## Search over thickness of a film with (111) faces for a wanted mean nearest-neighbour distance of Rh (fcc)

This search looked for the thickness of a film with (111) faces that brought the mean nearest-neighbour distance of Rh (fcc) to 2.614 Å, with a tolerance of 0.002 Å, using PBEsol in Quantum ESPRESSO. The workflow allowed runs at 4.4, 6.5, 8.7 and 10.9 Å and at no other settings.

Starting at 6.5 Å, the calculated value was 2.630 Å. As the value exceeded the target and one run could not show the direction, a second run was made at 4.4 Å. It returned 2.613 Å. The result lay close enough to the target of 2.614 Å, so the search stopped here.